Here we look for the biaxial strain in the (001) plane at which the minimum optical phonon frequency of GeSnO4 (P2_1/c) equals 69.26 cm⁻¹, within 1.00 cm⁻¹, based on PET-MAD-S 1.6 calculations in UPET. Runs are available only at the following settings: -1.6, -0.8, 0, +0.8 and +1.6 %.

At −1.6 %, the starting point, the result is 61.98 cm⁻¹.

Since the first value, taken at one end of the available settings, was too low, the remaining candidates all lie on a single side. Next comes 0 %, and it gives 68.63 cm⁻¹. The run at 0 %, with 68.63 cm⁻¹, meets the target. The search needed two runs.